Search over biaxial strain in the (001) plane for CoNiPdRu (Pmmm). Goal: net spin moment per atom 1.00 μB ± 0.01 μB. Each run uses PBE in VASP. The available settings are limited to -3, -1.5, 0, +1.5 and +3 %.

The first run, at 0 %, gives 1.05 μB. This is above the target. To find which way to go, a second run follows at +1.5 %. It gives 1.09 μB.

The last two runs, joined by a straight line, put the target near −1.9 %. The run at −1.5 %, the closest setting available, gives 1.00 μB. The run at −1.5 % meets the target of 1.00 μB with 1.00 μB, after three runs.